At which strain along [001] under uniaxial stress does the density of Ba2HfTiO6 (P4/mmm) reach 7.030 g/cm³, within 0.007 g/cm³? I answer this with CHGNet 0.3.0 calculations in the chgnet package. Available settings: 0, +1.5, +3 and +4.5 %. Calculations at other settings are not possible.

Starting at 0 %, I get 7.072 g/cm³. Result so far: too high. It is known that stretching a crystal usually lowers its density, which points to +3 %. That run gives 6.976 g/cm³. Drawing a straight line through the last two results puts the target near +1.3 %. At +1.5 %, the nearest setting, I obtain 7.026 g/cm³. That is within the tolerance, so the search ends here.